Our goal here is a minimum direct gap of 1.696 eV for TiS2 (I-42d), within 0.006 eV. We vary the pressure and calculate each setting with PBEsol in Quantum ESPRESSO. Here the calculations cover 0, 0.5, 1 and 1.5 GPa and no other settings.

At 1 GPa, our first calculation gives 1.656 eV. That is too low, and one run doesn't tell us which way to go, so we try 1.5 GPa next, which gives 1.611 eV.

Fitting a straight line to the last two results, we land at roughly 0.56 GPa. The closest setting is 0.5 GPa, and there we get 1.693 eV. That is within the tolerance, so we stop here after three runs.